This section determines the biaxial strain in the (111) plane required for Ge (diamond) to reach a strain normal to the plane of 0.6 % within 0.1 %. All runs were performed in VASP 6.6.1 at the LDA level. Only the settings -1.6, -0.8, +0.8 and +1.6 % can be used for the runs.

An initial calculation at -0.8 % resulted in 0.3 %. As the result is too low and a crystal that is stretched in a plane usually gets thinner across it, the search was moved accordingly. With -1.6 %, 0.6 % was obtained. This lies within the tolerance, and the search was completed.